For CdHgTeSe (Pmm2), the biaxial strain in the (001) plane is sought at which the volume per atom equals 32.482 Å³ to within 0.040 Å³. The runs use PBE in GPAW 26.7.0. Calculations can be done at -3, -2, -1 and 0 % and at no other setting.

Starting at 0 %, the result is 33.182 Å³. It is known that stretching a crystal usually gives it more volume. With the current value too high, the search continues at -2 %, which yields 32.726 Å³. By a linear estimate from the last two runs, the target lies at about -3.1 %. The next run is at -3 %, the nearest available setting, and gives 32.474 Å³. With this value the target of 32.482 Å³ is met, and no further run is needed.

The table below lists every run described above, in the order in which it was made.

```
strain (%)  volume per atom (Å³)
0                         33.182
-2                        32.726
-3                        32.474
```